This part of the data set records a search for the biaxial strain in the (11-20) plane that brings the volume per atom of MgCdSeS (P3m1) to 25.56 Å³, to within 0.02 Å³, using calculations with PBEsol in VASP. Runs can be carried out at 0, +0.5, +1 and +1.5 % and at no other settings.

At 0 %, the starting point, the calculation yields 25.44 Å³. The value so far was too low, and since stretching a crystal usually gives it more volume, the search moved to +1 %, which gave 25.68 Å³. From a straight line through the previous two points, the target should lie at about +0.50 %. The run at +0.5 %, the closest setting available, returns 25.56 Å³. That result lies close enough to the target of 25.56 Å³, and no further runs were needed.